Among 11 palladium-doped crystals, we seek one with a substitution energy of 8.514 eV ± 0.400 eV, computing candidates in turn with r2SCAN+rVV10 using the unnamed plane-wave code. Earlier calculations give the distance to the site's neighbours of each candidate:

| candidate | crystal structure | defect | mean distance to neighbours (Å) |
|---|---|---|---|
| NiCu | P4/mmm | Pd-doped, cell of 32 atoms | 2.5402 |
| CaRh2 | cubic Laves | Pd-doped, cell of 24 atoms | 2.6819 |
| SrCuAs | P6_3/mmc | Pd-doped, cell of 24 atoms | 2.5116 |
| HgS | zinc blende | Pd-doped, cell of 32 atoms | 2.3758 |
| AlPt3 | I4/mcm | Pd-doped, cell of 32 atoms | 2.7528 |
| Co4RuSi10 | Immm | Pd-doped, cell of 30 atoms | 2.4655 |
| V3Cu2 | I4/mmm | Pd-doped, cell of 25 atoms | 2.7263 |
| Ta2O5 | Cmmm | Pd-doped, cell of 28 atoms | 1.9579 |
| Ti | hcp | Pd-doped, cell of 36 atoms | 2.8797 |
| CaF2 | fluorite | Pd-doped, cell of 24 atoms | 2.3378 |
| Al8CoCuRu2 | P4/mmm | Pd-doped, cell of 48 atoms | 2.5436 |

For palladium-doped crystals, earlier results link a larger distance to the site's neighbours mostly to a lower substitution energy. This guides the selection.

Pd-doped Ti is tried first, with a substitution energy of -0.748 eV. To raise the result, the next candidate has a smaller distance to the site's neighbours: Pd-doped HgS at 2.3758 Å, yielding 1.104 eV. Too low. A smaller distance to the site's neighbours is needed, so Pd-doped Ta2O5 (distance to the site's neighbours 1.9579 Å) is calculated, giving 11.765 eV. Since the value lies above the target, we turn to Pd-doped CaF2, whose distance to the site's neighbours is larger at 2.3378 Å. It gives 9.200 eV. No untried candidate has a distance to the site's neighbours between 2.3378 Å and 2.3758 Å, the interval implied by the results so far and by the rule guiding the search. The search therefore ends without a match. The closest result is 9.200 eV, for Pd-doped CaF2.